# Finding the share of Si replaced by Ge that gives SiC (wurtzite) a chosen lattice parameter a

We seek the share of Si replaced by Ge at which SiC (wurtzite) has a lattice parameter a of 3.1978 Å, to within 0.0070 Å, and we use PBEsol in VASP to find it. Our calculations admit no settings other than 0, 16.7, 50, 83.3 and 100 %.

The first run, at 50 %, gives 3.1460 Å.

The result lies below the target. Since a single run does not show the direction, we try 0 % next and obtain 3.0775 Å.

A straight line through the two latest runs meets the target near 88 %. The closest setting on offer is 83.3 %. It returns 3.1934 Å.

This meets the target 3.1978 Å within the tolerance and ends the search after three runs.